### Finding the pressure that gives TaNbC2 (P-6m2) a chosen lattice parameter c

We seek the pressure at which TaNbC2 (P-6m2) has a lattice parameter c of 5.3156 Å, to within 0.0050 Å, and determine it with PET-OMAD-S calculations in UPET. Calculations are available only at the following settings: 0, 5, 10 and 20 GPa.

The first run, at 20 GPa, gives 5.2370 Å.

The value so far is too low. Since pressure usually shortens the lattice parameters, the next setting lies on the side that corrects this, and it is 5 GPa. It gives 5.3181 Å.

This lies within the tolerance of the target, so the search ends after two runs.

Exactly 5.3156 Å would lie, by interpolation between the runs, at about 5.46 GPa.